### Finding the biaxial strain in the (110) plane that gives AlPt3 (Cu3Au type) a wanted strain normal to the plane

Question: at what biaxial strain in the (110) plane is the strain normal to the plane of AlPt3 (Cu3Au type) equal to 0.703 %, within 0.100 %? Method: r2SCAN calculations with VASP 6.6.1. Keep in mind that runs can be done at -1.6, -0.8, +0.8 and +1.6 % and nowhere in between.

At +1.6 %, the first result is -1.253 %. The value is too low. Since a crystal that is stretched in a plane usually gets thinner across it, the next setting to try is -0.8 %, which gives 0.737 %. The result is within the tolerance, so no more runs are needed. The search took two runs.